The aim is to find, among 12 crystals that contain calcium, a crystal whose formation energy is -0.63 eV/atom within 0.10 eV/atom. We calculate one candidate after another, using PBEsol in VASP 6.6.1.

From earlier calculations, the volume per atom of each candidate is already known, and the table below lists these values.

<table>
<tr><th>candidate</th><th>volume per atom (Å³)</th></tr>
<tr><td>Ca2VGeO6 (P4/mmm)</td><td>10.601</td></tr>
<tr><td>CaSn2PbO6 (R3m)</td><td>13.564</td></tr>
<tr><td>Ca2AsI (P3m1)</td><td>33.335</td></tr>
<tr><td>Sr3CaS4 (Pm-3m)</td><td>25.707</td></tr>
<tr><td>Ca3Au3SbAsP (P-6)</td><td>20.919</td></tr>
<tr><td>CaSnO3 (R-3)</td><td>13.376</td></tr>
<tr><td>Na4SrCaV8O24 (P422)</td><td>14.301</td></tr>
<tr><td>BaSr2CaZr4O12 (Imm2)</td><td>14.274</td></tr>
<tr><td>CaIn3 (Cu3Au type)</td><td>24.919</td></tr>
<tr><td>CaC2 (P-1)</td><td>15.482</td></tr>
<tr><td>CaMgSe2 (C2/m)</td><td>27.515</td></tr>
<tr><td>CaZrO3 (Cmcm)</td><td>12.953</td></tr>
</table>

To choose the next candidate, we rely on a trend seen in earlier results for crystals that contain calcium: a larger volume per atom mostly comes with a higher formation energy. CaSnO3 goes first, with a formation energy of -2.38 eV/atom. Too low, so we move to a larger volume per atom and try CaIn3 (24.919 Å³). Its result is -0.36 eV/atom. Too high, so we move to a smaller volume per atom and try Ca3Au3SbAsP (20.919 Å³). Its result is -0.81 eV/atom. No untried candidate has a volume per atom between 20.919 Å³ and 24.919 Å³, which is where the results so far and the search rule place the wanted crystal. The search therefore closes here, after three runs, with Ca3Au3SbAsP's -0.81 eV/atom as the closest result.